For AlGaCu6 (Pmm2), we look for the pressure that gives a lattice parameter c of 4.387 Å within 0.009 Å. Each run is a calculation with PET-OMAD-S in UPET 0.3.1. Each run must use one of the following settings: 0, 5, 10 and 15 GPa.

We begin at 15 GPa and obtain 4.332 Å. It is known that pressure usually shortens the lattice parameters. With the present value too low, the search therefore continues with 5 GPa, and the result is 4.413 Å.

The last two runs suggest, by a linear estimate, a setting of about 8.2 GPa. The closest one available is 10 GPa, and it yields 4.370 Å. Since 5 GPa and 10 GPa are neighbouring settings whose results bracket the target of 4.387 Å, and neither result is within the tolerance, no available setting satisfies the condition. The nearest result is 4.370 Å, obtained with 10 GPa. By linear interpolation the target corresponds to about 8.0 GPa.

A complete list of the runs, given in the order in which they were performed, appears in the table below.

<table>
<tr><th>pressure (GPa)</th><th>c (Å)</th></tr>
<tr><td>15</td><td>4.332</td></tr>
<tr><td>5</td><td>4.413</td></tr>
<tr><td>10</td><td>4.370</td></tr>
</table>